**Electronic permittivity of SiGe3O8 (R-3) and the biaxial strain in the (0001) plane required for a given value**

Calculations with PBEsol in Quantum ESPRESSO are carried out at several values of the biaxial strain in the (0001) plane until the electronic permittivity of SiGe3O8 (R-3) lies within 0.020 of 4.910. The available runs are limited to the settings -2.4, -1.2, 0 and +1.2 %.

A first run at +1.2 % gives 5.320.
At the extreme setting used first, the value was too high. This leaves only the settings on one side to be tried. The run at 0 % gives 5.160.
The straight line through the two most recent results meets the target at about -1.9 %. The nearest possible setting is -2.4 %, and it gives 4.920.
The result meets the target within the tolerance, and the search stops here, after three runs.